At which biaxial strain in the (100) plane does the density of Zr6HfCN6 (Cm) come to 8.518 g/cm³, within 0.020 g/cm³? This is determined here by calculations with LDA, carried out in VASP 6.6.1. Runs can be performed at -1.5, -0.75, 0, +0.75 and +1.5 %, and at no settings in between.

At +1.5 %, the first calculation gives a value of 8.159 g/cm³. At this point the result is too low. It is known that stretching a crystal usually lowers its density. This points the search toward 0 %, where the value is 8.339 g/cm³. A linear estimate from the last two results places the target near -1.49 %, so the next run is at -1.5 %, the closest available setting. It yields 8.521 g/cm³. At -1.5 %, the calculation gives 8.521 g/cm³, which meets the target of 8.518 g/cm³. In total, three runs were needed.

All runs are collected in the following table in the order in which they were carried out.

```
strain (%),density (g/cm³)
1.5,8.159
0,8.339
-1.5,8.521
```